Thickness of a film with (11-20) faces required for a target surface energy in NiCu (R-3m)

Calculations with EAM in LAMMPS were used to find the thickness of a film with (11-20) faces at which the surface energy of NiCu (R-3m) came to 2.887 J/m², to within 0.005 J/m². Runs were available for 3.7, 4.9, 6.2 and 7.4 Å, and only for these.

At 4.9 Å, the starting point, the result was 2.811 J/m². A second run was made at 7.4 Å, because the value was too low and one run did not show the direction. This run gave 2.785 J/m². The direction of the last step was wrong. A run at 3.7 Å, on the other side, gave 2.884 J/m². Since this met the target within the tolerance, the search was complete after three runs.